Search among crystals that contain oxygen for a target density

The question is which of 14 crystals that contain oxygen has a density of 5.55 g/cm³, within 0.20 g/cm³. The density is calculated with PBE+D3(BJ) in CP2K, one candidate at a time. The table lists the known mean atomic mass of each candidate.

| candidate | structure | mean atomic mass (u) |
|---|---|---|
| ZnSiO3 | Cm | 28.3 |
| SrSnO3 | P6_3/mmc | 50.9 |
| SrCd3O4 | Pm-3m | 61.1 |
| TeO3 | R-3c | 43.9 |
| Cs3CuO | P6_3/mmc | 95.7 |
| GeO2 | rutile | 34.9 |
| SiO2 | P6_3/mmc | 20.0 |
| CsSbH2O4 | P2_1 | 40.1 |
| ZnO | P6_422 | 40.7 |
| SnO2 | P6_222 | 50.2 |
| InAg7O4 | P2/m | 77.8 |
| SiGeO4 | P1 | 27.5 |
| In2O3 | R-3c | 55.5 |
| Ga2O3 | C2/m | 37.5 |

Earlier results for crystals that contain oxygen show a trend. Those with a higher mean atomic mass mostly have a higher density. This guides the choice of candidates.

Run 1: SiGeO4. Result: 2.94 g/cm³. The result falls short. The search moves to a higher mean atomic mass. The candidate is SrCd3O4, at 61.1 u. The result is 7.05 g/cm³. Linear estimate: mean atomic mass of about 48.8 u. Nearest remaining candidate: SnO2, at 50.2 u. Result: 3.63 g/cm³. The target should lie near a mean atomic mass of 56.3 u, by a straight line through the last two results. In2O3 has 55.5 u, the nearest value left. The calculation gives 6.98 g/cm³. A linear estimate from the last two results gives a mean atomic mass of about 53.2 u. The closest remaining candidate is SrSnO3, with 50.9 u. Its result is 5.44 g/cm³. This is the crystal looked for. The search concludes.